### Finding the pressure that gives Si (diamond) a set band gap

The task: find the pressure that gives Si (diamond) a band gap of 0.389 eV, within 0.005 eV. We calculate with PBEsol in Quantum ESPRESSO. We can run the calculation only at 0, 1.5, 3, 4.5 and 6 GPa.

Run one uses 3 GPa and yields 0.414 eV.

Too high. To find the direction we need a second point. At 1.5 GPa the result is 0.441 eV.

The last two runs give a linear estimate of about 4.4 GPa. We choose 4.5 GPa, the closest setting, and find 0.388 eV.

This meets the target. At 4.5 GPa the value is 0.388 eV, close enough to 0.389 eV. The search takes three runs.